You want to know which of 14 crystals of two elements comes to a Young's modulus of 260.1 GPa, give or take 8.0 GPa. I work through them one at a time with revPBE in SIESTA 5.4.2. We already have the volume per atom for every candidate from earlier calculations. They are:

| candidate | structure | volume per atom (Å³) |
|---|---|---|
| CoSi2 | fluorite | 13.0 |
| AlSb | wurtzite | 30.9 |
| RuSi | P2_13 | 13.4 |
| FePd3 | Cu3Au type | 15.0 |
| NaBr | P6_3/mmc | 35.4 |
| NiSi2 | fluorite | 13.7 |
| HfRu | CsCl type | 17.4 |
| MoSb | CsCl type | 19.0 |
| TiC | rock salt | 10.3 |
| Al2Ir | P4/mmm | 17.4 |
| WO3 | P6/mmm | 15.5 |
| AlNi | CsCl type | 12.3 |
| Al2Pt | P4/mmm | 18.1 |
| Mg4N | Pm-3m | 17.9 |

The choice follows a trend from earlier results for crystals of two elements: a larger volume per atom mostly comes with a lower Young's modulus.

My first calculation is for NaBr and gives 10.8 GPa.

The value is too low. Next is Al2Pt, with a smaller volume per atom of 18.1 Å³, and it gives 119.4 GPa.

Since the result lies below the target, I pick TiC, whose volume per atom is smaller at 10.3 Å³. It gives 425.6 GPa.

From the last two results, a straight line gives about 14.5 Å³ for the volume per atom. I take FePd3 (15.0 Å³), the nearest candidate left, and get 178.3 GPa.

A straight line through the last two results puts the target at a volume per atom of about 13.4 Å³. Of the crystals left, RuSi comes nearest (13.4 Å³), and it gives 257.6 GPa.

It falls within the tolerance, so this crystal is the one, found after five runs.